Target: a density of 4.837 g/cm³ for Mg4ReN4 (P-43m), within 0.020 g/cm³. The biaxial strain in the (001) plane is varied. Runs use PBEsol in VASP 6.6.1. Runs are available only at -3, -1.5, 0, +1.5 and +3 %.

The first run is at 0 %. It gives 5.040 g/cm³. Current value: too high. It is known that stretching a crystal usually lowers its density. That points to +1.5 %, which gives 4.938 g/cm³. A straight line through the last two runs reaches the target at about +3.0 %. The nearest setting available is +3 %. It gives 4.835 g/cm³. This meets the target of 4.837 g/cm³. No further runs.

For reference, the table repeats all runs in the order they were carried out.

| strain (%) | density (g/cm³) |
|---|---|
| 0 | 5.040 |
| 1.5 | 4.938 |
| 3 | 4.835 |